Using HSE06@PBE in GPAW, I calculate the minimum direct gap of 12 crystals that contain tin one at a time until one gives 3.588 eV within 0.060 eV. Before these calculations, the structures were relaxed with r2SCAN+D3(BJ).

Below, the candidates are listed with their known mean atomic mass.

| candidate | structure | mean atomic mass (u) |
|---|---|---|
| HfSn3S8 | P-3m1 | 66 |
| SnO2 | CdI2 type | 50 |
| SnSe2 | CdI2 type | 92 |
| SnSeS | C2/m | 77 |
| CdSnO2 | P4mm | 66 |
| SnS2 | CdI2 type | 61 |
| SnAsBr | P3m1 | 91 |
| Sn3Se4S2 | R3 | 82 |
| GeSnSe3S | P3m1 | 77 |
| ZnSn5O6 | Pm | 63 |
| ZnSn3O4 | Pmm2 | 61 |
| GeSnSe2S2 | Pm | 69 |

In earlier results for crystals that contain tin, the minimum direct gap mostly falls as the mean atomic mass rises, so a higher mean atomic mass points to a smaller minimum direct gap. I picked candidates on that basis. For ZnSn3O4, the first candidate, I get 2.286 eV. The last result falls short, so I turn to SnO2, whose mean atomic mass of 50 u is lower. This gives 3.590 eV. The target is met by SnO2, at 3.590 eV, after two runs.